### Finding the strain along [110] under uniaxial stress that gives Pb2Sb2O7 (Fd-3m) a wanted mean nearest-neighbour distance

Using PET-OMAD-S in UPET 0.3.1, we calculate the mean nearest-neighbour distance of Pb2Sb2O7 (Fd-3m) at several values of the strain along [110] under uniaxial stress until it reaches 2.1049 Å, within 0.0006 Å. Calculations are available only at -2, -1, 0, +1 and +2 %, so the answer has to be chosen from among these settings.

Starting at 0 %, the result is 2.1133 Å.

As the value we have is too high, we use the fact that stretching a crystal usually moves its atoms apart to decide where to go next. This points to -2 %, for which the calculation gives 2.1047 Å.

Since this lies within the tolerance of the target value, we stop here, having made two runs in total.

Interpolating between the runs, we estimate that a value of exactly 2.1049 Å would lie at about -1.95 %.